The aim is to find the strain along [001] under uniaxial stress at which SiO2 (rutile) has a maximum zone-centre phonon frequency without LO shift of 1157.74 cm⁻¹, to within 1.00 cm⁻¹. Runs are made with BKS in LAMMPS. Possible runs are restricted to the settings 0, +1.5, +3 and +4.5 %.

At +4.5 % the result is 1150.11 cm⁻¹. Next run: +3 %, which gives 1154.88 cm⁻¹. It was chosen because the first run used a setting at one end of the range and gave too low a value, so all remaining candidates lie on one side. The linear estimate from the last two runs is about +2.1 %. The nearest setting that can be used is +1.5 %. It gives 1159.79 cm⁻¹. Since +1.5 % and +3 % are adjacent settings and the target 1157.74 cm⁻¹ lies between their results, the search cannot go further. Neither result is within the tolerance. The closer is +1.5 %, giving 1159.79 cm⁻¹. A linear estimate between the two places the target at roughly +2.1 %.